Finding a target net spin moment per atom among crystals of space group P-6m2 that contain selenium

Which of 8 crystals of space group P-6m2 that contain selenium has a net spin moment per atom of 0.246 μB, within 0.006 μB? The net spin moment per atom is calculated for one candidate at a time, with r2SCAN+rVV10 in VASP. All structures come from an earlier relaxation with PBE+D3(BJ).

We start from earlier calculations. They give the following density of states near the Fermi level for the candidates.

\begin{tabular}{lr}
\hline
candidate & DOS within 0.2 eV of the Fermi level (states/eV per atom) \\
\hline
VBiSe4 & 0.433 \\
VSeS & 0.241 \\
VMoSe4 & 0.088 \\
VReSe4 & 0.532 \\
VAsSe4 & 0.219 \\
ReTeSe & 0.669 \\
VMoSe2S2 & 0.273 \\
VTeSe & 0.312 \\
\hline
\end{tabular}

Earlier results for crystals of space group P-6m2 that contain selenium show a trend. Those with a higher density of states near the Fermi level mostly have a larger net spin moment per atom. This guides the choice.

The search begins with VMoSe2S2. It gives 0.165 μB.

The value is below the target. Next is VReSe4, with a higher density of states near the Fermi level of 0.532 states/eV per atom. It gives 0.243 μB.

Close enough. This is the crystal with a result near 0.246 μB, and no more candidates are needed.